Calculations with PBE in the unnamed plane-wave code were run on one candidate at a time to find which of 13 crystals of space group P-4m2 that contain antimony had a density of 4.337 g/cm³, within 0.100 g/cm³.

For each candidate, the mean atomic mass was known beforehand:

| candidate | mean atomic mass (u) |
|---|---|
| AlGa5Sb6 | 92 |
| CuGe3Sb2I | 93 |
| Al5InSb6 | 82 |
| Ti2CdSb3 | 96 |
| Sb2Te3O2 | 94 |
| In2BiSb | 140 |
| AlIn3Sb4 | 107 |
| B2BiSb | 88 |
| MgGeSb2 | 85 |
| Hf2AuSb3 | 153 |
| In2Sb3O | 102 |
| AlBSb2 | 70 |
| In4SbAs3 | 101 |

Among crystals of space group P-4m2 that contain antimony, a higher mean atomic mass had mostly gone with a higher density in earlier results, and the choice was guided by this.

In4SbAs3 was calculated first and gave 5.352 g/cm³.

Being too high, the value called for a crystal with a lower mean atomic mass. B2BiSb, at 88 u, was chosen and gave 7.466 g/cm³.

With B2BiSb, the value went the wrong way despite the rule of thumb, so mean atomic mass was not the only factor. The search was continued. To bring the value down toward the target, Al5InSb6 was taken next for its lower mean atomic mass of 82 u. The result was 4.359 g/cm³.

This crystal was accepted as the one sought, which ended the search.